This search looks for the biaxial strain in the (100) plane that gives YNbO4 (P2_1/c) an effective hole mass of 3.4 mₑ, within 0.1 mₑ. Each run is a calculation with PBEsol in VASP. Runs were possible at a fixed set of values, namely -1.5, -1, -0.5 and 0 %.

We start at 0 %. The result is 4.2 mₑ.

The first run sat at one end of the range of settings, and its result came out too high. That leaves settings on one side only. The next run, at -0.5 %, gives 3.8 mₑ.

A straight line through the last two runs reaches the target at about -1.00 %. The nearest available setting is -1 %, which gives 3.6 mₑ.

By a linear estimate, the target lies near -1.50 %. The next run uses the closest setting, -1.5 %. It returns 3.4 mₑ.

That is within the tolerance, so the search ends here.